**Finding the pressure that gives a target density for GaN (zinc blende)**

The aim is the pressure at which GaN (zinc blende) has a density of 6.36 g/cm³ (tolerance 0.01 g/cm³). Runs were done with PBEsol in VASP 6.6.1. There are no runs outside 0, 2, 4, 6 and 8 GPa, so intermediate settings cannot be checked.

First run, at 0 GPa: 6.12 g/cm³. The value so far is too low. Since pressure raises the density, the next setting to try is 4 GPa, which gives 6.24 g/cm³.

From a linear estimate the target lies at about 8.0 GPa, so next is 8 GPa, the closest available. It gives 6.36 g/cm³. That is within the tolerance of the target, so the search stops here after three runs.

Below is the complete record of runs, in chronological order.

| pressure (GPa) | density (g/cm³) |
|---|---|
| 0 | 6.12 |
| 4 | 6.24 |
| 8 | 6.36 |